The task: among 9 films with (11-20) faces that contain chlorine, find a crystal with an ionisation energy of 6.4 eV, within 0.1 eV. Quantum ESPRESSO with PBE calculates one candidate after another.

The table below lists the band gap of every candidate, taken from earlier calculations.

| candidate | crystal structure | film | band gap (eV) |
|---|---|---|---|
| CsMgCl3(11-20) | P6_3/mmc | 11.2 Å | 4.569 |
| Li4BrCl3(11-20) | R-3m | 9.3 Å | 4.575 |
| Sr2IBrCl2(11-20) | R3m | 7.2 Å | 3.658 |
| Cs6IClO2(11-20) | P-6m2 | 8.1 Å | 1.405 |
| LiCl(11-20) | wurtzite | 7.9 Å | 5.861 |
| Na3Ag2Cl5(11-20) | R-3m | 8.1 Å | 2.662 |
| Mg2PCl(11-20) | P3m1 | 5.9 Å | 1.115 |
| CsGeCl3(11-20) | R3m | 11.6 Å | 2.815 |
| K5BrCl4(11-20) | R-3m | 9.1 Å | 4.045 |

Among films with (11-20) faces that contain chlorine, a larger band gap mostly goes with a higher ionisation energy, as earlier results show. The search uses this to choose its candidates.

The search starts with CsGeCl3(11-20), whose ionisation energy comes out as 5.8 eV.

This is too low, so the next candidate has a larger band gap: Sr2IBrCl2(11-20), with 3.658 eV. It gives 5.8 eV.

The value falls short, so the search moves to a larger band gap. Li4BrCl3(11-20), at 4.575 eV, returns 6.4 eV.

So the search ends here, with the crystal it looks for.